**Finding the share of Y replaced by Hf that gives YB2 (P6/mmm) a chosen bulk modulus**

For YB2 (P6/mmm), the bulk modulus should reach 202.2 GPa, within 4.0 GPa. The task is to find the share of Y replaced by Hf at which this happens. Each run is a PBEsol calculation in the unnamed code. Results can be computed for 0, 33.3, 66.7 and 100 %, but not for any other setting.

The first calculation is at 66.7 %. The result is 230.0 GPa. This is too high. One result is not enough to tell which way to change the setting. I therefore tried 33.3 %, which gives 199.5 GPa.

The target of 202.2 GPa is met within the tolerance. The search took two runs. Interpolation between the runs suggests that 202.2 GPa is reached exactly at about 36.3 %.